Finding a wanted effective electron mass among crystals that contain hafnium

The task is to find, among 14 crystals that contain hafnium, a crystal whose effective electron mass is 1.2 mₑ to within 0.1 mₑ. I run GLLB-SC calculations in GPAW 26.7.0 for one candidate after another. The crystal structures used here had already been relaxed with r2SCAN.

From earlier calculations I already know the band gap of each candidate:

```
candidate   structure  band gap (eV)
KHf2AsO6         Amm2          6.088
ZrHfSe4        P2_1/m          1.380
ZrHfO4          I-4m2          7.236
KScHf2O6         Amm2          6.384
ZrHf3O8         P-42m          7.678
Hf2GeN4          Imma          2.396
Zr2HfTiO8         I-4          5.715
HfPN3            Amm2          2.416
Hf5GeN8          R-3m          1.951
HfGe5N8          R-3m          1.996
Hf3Ge3N8           C2          3.533
ZrHf3O8         P-4m2          7.557
Zr2Hf2SeS7         Cm          1.366
HfTiSn2S8        C2/m          0.924
```

For crystals that contain hafnium, earlier results suggest that the effective electron mass is mostly larger where the band gap is larger. I let this guide the search. First I calculate ZrHfO4, which gives 0.8 mₑ. The result lies below the target. Next I take ZrHf3O8 (P-42m), with a larger band gap of 7.678 eV, and obtain 1.2 mₑ. This candidate is the one I wanted, found after two runs.